### Search among crystals of space group P6_3/mmc for a target elastic constant C11

This section searches 11 crystals of space group P6_3/mmc for an elastic constant C11 of 360.9 GPa, within 10.0 GPa. Each candidate is calculated in turn with PET-OMat-S in UPET. The following table gives the mean nearest-neighbour distance of each candidate. The values come from earlier calculations.

| candidate | mean nearest-neighbour distance (Å) |
|---|---|
| CrNiGe | 2.4569 |
| Hf2AlN | 2.4215 |
| V3AlC2 | 2.1374 |
| ScReC2 | 2.1878 |
| Al3Co | 2.4415 |
| NiPtGe | 2.5392 |
| YCrGe3 | 2.5967 |
| TiAlAg | 2.6884 |
| Ti2AlN | 2.2729 |
| Zr2AlN | 2.4518 |
| NbMoN2 | 2.2128 |

Among crystals of space group P6_3/mmc, a larger mean nearest-neighbour distance mostly goes with a lower elastic constant C11. The search uses this to pick candidates. The first candidate is Ti2AlN. Its elastic constant C11 comes out as 272.2 GPa. This result is too low. A crystal with a smaller mean nearest-neighbour distance is therefore next. This is V3AlC2, with a mean nearest-neighbour distance of 2.1374 Å. It gives 358.8 GPa. The target of 360.9 GPa is reached within the tolerance. This crystal is the answer, found after two runs.